The task is to find the pressure at which GaN (wurtzite) has a band gap of 2.32 eV, within 0.02 eV. I use AM05 in VASP for the calculations. Runs are available at 0, 3, 6, 9 and 12 GPa and at no other setting.

Starting at 0 GPa, I obtain 2.02 eV. My first run already used a setting at one end of the range, and its value came out too low. That leaves only settings on one side, so I try 3 GPa next. It gives 2.12 eV. According to a linear estimate from the last two runs, about 9.0 GPa should hit the target. The nearest available choice is 9 GPa. It yields 2.31 eV. The result lies within the tolerance, so I am done after three runs.